**Finding a crystal with a chosen bulk modulus among crystals with the Heusler structure**

The task is to pick from 10 crystals with the Heusler structure the one whose bulk modulus comes within 8 GPa of 278 GPa. Calculations with PBEsol in VASP are run for one candidate at a time. From earlier calculations we have the mean nearest-neighbour distance for each candidate. These values are shown below.

```
candidate	mean nearest-neighbour distance (Å)
Mn2MoSi	2.4783
LiIn2Ir	2.7914
LiIn2Pd	2.8200
Fe2ReSi	2.4736
LiAl2Ir	2.5957
LiGa2Ir	2.6051
Y2ZnHg	3.1209
PaInRu2	2.8593
AlRu2W	2.6288
HfInAg2	2.8859
```

For crystals with the Heusler structure, earlier results indicate that mean nearest-neighbour distance and bulk modulus mostly run against each other. A larger mean nearest-neighbour distance tends to mean a smaller value of bulk modulus, and we let this steer the search. Beginning with LiIn2Ir, we find 119 GPa. We are below the target and therefore move to a smaller mean nearest-neighbour distance. For Fe2ReSi, at 2.4736 Å, we find 292 GPa. The straight line through the two latest results meets the target at a mean nearest-neighbour distance of about 2.4993 Å. Among the remaining crystals Mn2MoSi, with 2.4783 Å, is closest, and its result is 285 GPa. We have therefore found the crystal we were looking for, after three runs in total.